**Biaxial strain in the (0001) plane required for a target density in WN (wurtzite)**

For WN (wurtzite), runs with PBEsol in VASP were used to locate the biaxial strain in the (0001) plane that gives a density of 14.191 g/cm³ ± 0.040 g/cm³. Results exist for the settings 0, +1.5, +3 and +4.5 % only. Intermediate settings were not computed.

The run at +4.5 %, the first of the series, gives 13.441 g/cm³.

As stretching a crystal usually lowers its density, and the value obtained so far was too low, the search continued with +3 %. The result was 13.650 g/cm³.

A straight line through the last two runs reaches the target at about -0.9 %. The nearest available setting is 0 %, which gives 14.167 g/cm³.

The result is close enough to 14.191 g/cm³, so no further runs are needed. The search took three runs.